Which of 10 crystals of three elements has a volume per atom of 25.7 Å³, within 0.8 Å³? To answer this, the volume per atom is calculated for one candidate at a time with PET-OMAD-S in UPET. The table below gives the known mean atomic mass of each candidate.

<table>
<tr><th>candidate</th><th>mean atomic mass (u)</th></tr>
<tr><td>Al3InSb4 (R3m)</td><td>85</td></tr>
<tr><td>KGeI3 (cubic perovskite)</td><td>98</td></tr>
<tr><td>PtSnS4 (Imma)</td><td>74</td></tr>
<tr><td>HfTiC2 (I4_1/amd)</td><td>63</td></tr>
<tr><td>LaRu3B2 (P6/mmm)</td><td>77</td></tr>
<tr><td>AlPO4 (I-4)</td><td>20</td></tr>
<tr><td>LiAuSb (P4_222)</td><td>109</td></tr>
<tr><td>Ge3Pb5C2 (I-4m2)</td><td>128</td></tr>
<tr><td>TaVN2 (P-6)</td><td>65</td></tr>
<tr><td>GaIn4As5 (I-4m2)</td><td>90</td></tr>
</table>

Earlier results for crystals of three elements show that those with a higher mean atomic mass mostly have a larger volume per atom. This trend, which holds for crystals of three elements, guides the choice of candidates.

The first candidate is LiAuSb, with a volume per atom of 21.9 Å³.

The result is below the target, which points to a crystal with a higher mean atomic mass. Ge3Pb5C2, whose mean atomic mass is 128 u, gives 25.7 Å³.

This is the crystal sought, as its value is close enough to 25.7 Å³.